Matching a wanted ionisation energy among sheets that contain bromine

Using PBE in GPAW 26.7.0, we calculate the ionisation energy of 10 sheets that contain bromine one by one until one reaches 7.30 eV within 0.08 eV.

Known band gap of the candidates, from earlier calculations:

| candidate | band gap (eV) |
|---|---|
| Zn2Br3Cl | 3.527 |
| SrCdBr4 | 3.174 |
| HfBrN | 2.102 |
| Sn2BrN | 0.679 |
| CdBr2 | 3.237 |
| InBr | 2.396 |
| BiSbBr6 | 2.552 |
| Mg2Br3Cl | 4.844 |
| Hg2SnBr6 | 1.665 |
| GaAgBr4 | 1.414 |

In earlier results for sheets that contain bromine, the ionisation energy is mostly higher where the band gap is larger. This is used to pick candidates.

Run 1, GaAgBr4: 6.17 eV. The result is below the target, so the next candidate has a larger band gap. SrCdBr4, at 3.174 eV, gives 7.35 eV. That matches the target of 7.30 eV, so this crystal is the one sought. The search ends after two runs.